At which biaxial strain in the (100) plane does the strain normal to the plane of Ga3In3Sb2N4 (Cm) reach -2.356 %, within 0.200 %? This is answered with PBEsol calculations in VASP 6.6.1. Calculations can be carried out only at the following settings: -3, -1.5, +1.5 and +3 %.

A first run at -1.5 % yields 1.235 %.

Because a crystal that is stretched in a plane usually gets thinner across it, a value that is too high indicates which side to search next. The choice is +3 %, giving -2.356 %. This meets the target of -2.356 % within the tolerance, and no further runs are needed after two runs.